Search over biaxial strain in its plane for a target mean nearest-neighbour distance of GeSe (single layer)

Runs with PW91 in VASP were carried out on GeSe (single layer) to find the biaxial strain in its plane that gives a mean nearest-neighbour distance of 2.5335 Å, within 0.0005 Å. For this question, results can be obtained at 0, +0.75, +1.5 and +3 % only.

A first run was made at 0 %, giving 2.5425 Å.

As the value from the first run, made at the edge of the available settings, was too high, only settings on one side are left to be considered. The run with +1.5 % gives 2.5376 Å.

A straight line through the last two runs reaches the target at about +2.76 %. The nearest available setting, +3 %, was run next and gave 2.5332 Å.

This agrees with the target of 2.5335 Å within the tolerance. The search is therefore completed, after three runs.